The task is to find the strain along the line at right angles to a shortest lattice vector under uniaxial stress for which the band gap of W2TeSe3 (single layer) equals 1.342 eV, allowing 0.005 eV. Runs are done with PBE in GPAW. Possible settings for the runs: 0, +0.75, +1.5 and +2.25 % only.

Began at +0.75 % and got 1.381 eV. That is above the target. With only one point the direction is unclear, so a second run at +1.5 %, giving 1.343 eV. This is close enough to 1.342 eV, so the search ends here, after two runs.